Candidates are calculated one after another until one has a density of 4.317 g/cm³, within 0.100 g/cm³. The pool holds 9 crystals that contain oxygen. The method is r2SCAN+D3(BJ) in the unnamed plane-wave code. The following table lists each candidate with its mean atomic mass.

| candidate | structure | mean atomic mass (u) |
|---|---|---|
| TiO2 | P4_2/mnm | 26.6 |
| ZrTiGe2O8 | C222 | 34.4 |
| MgCdH4O4 | C2/m | 20.5 |
| CuO | P3_221 | 39.8 |
| KNbO3 | Amm2 | 36.0 |
| TaO2 | CdI2 type | 71.0 |
| Zn5CdTe5O | P3m1 | 91.1 |
| Ba2YSbO6 | Fm-3m | 58.1 |
| GeSn3O8 | Cmmm | 46.4 |

For crystals that contain oxygen, the mean atomic mass and the density tend to rise together. A higher mean atomic mass usually means a higher density. The search uses this pattern. First, KNbO3 is calculated. It gives 4.647 g/cm³. This is above the target. The next candidate should have a lower mean atomic mass. The choice is ZrTiGe2O8 (34.4 u), which gives 4.921 g/cm³. The calculation for ZrTiGe2O8 did not bring the target closer. Clearly the mean atomic mass does not decide alone. The search continues. As the value is too high, a candidate with a lower mean atomic mass is selected, namely TiO2, with 26.6 u. Its result is 4.284 g/cm³. This crystal is the one that was looked for.